Calculations with r2SCAN in the unnamed plane-wave code are used to find, among 12 crystals of space group Pnma, one whose density is 8.692 g/cm³ within 0.200 g/cm³. Candidates are taken one at a time.

The search is guided by the mean atomic mass, known for all candidates and given below.

```
candidate  mean atomic mass (u)
ScTa3O9                   56.29
IrGe                     132.43
BaZrSe3                   93.09
YP2                       50.28
YTa3O9                    59.67
LaTa3O9                   63.52
HfSO5                     41.51
SrHgO2                    80.05
LaScSe3                   84.16
ZrS2                      51.78
VO2                       27.65
Ca3GeS                    44.98
```

Among crystals of space group Pnma, a higher mean atomic mass has mostly gone with a higher density in earlier results, and the choice of candidates is guided by this. First, VO2 is calculated, giving a density of 4.353 g/cm³. Since the result falls short of the target, YTa3O9 is chosen next for its higher mean atomic mass of 59.67 u. Its value is 8.510 g/cm³. This crystal matches the target within the tolerance and is the one sought.